Which biaxial strain in the (0001) plane gives NaLiTa2O4 (P-3m1) a volume per atom of 10.31 Å³? A deviation of up to 0.02 Å³ is accepted. The volume per atom is calculated with PBE in VASP. Calculations can be done for -0.8, 0, +0.8 and +1.6 % and for no other setting.

We start at 0 % and get 10.45 Å³. So far the result is too high. We know that stretching a crystal usually gives it more volume. That points to −0.8 %, which gives 10.32 Å³. That is within the tolerance, so no further run is needed. Total: two runs.